At which biaxial strain in the (100) plane does the volume per atom of ZrSnPb2O6 (Amm2) reach 13.90 Å³, within 0.03 Å³? Calculations with r2SCAN in VASP 6.6.1 answer this. The choice is limited to -3, -2, -1 and 0 %, since runs are possible only there.

A first run at -3 % yields 13.69 Å³. -2 % comes next and gives 13.88 Å³. It was chosen because the value so far is too low and stretching a crystal usually gives it more volume. The result is within the tolerance, and no further run is needed.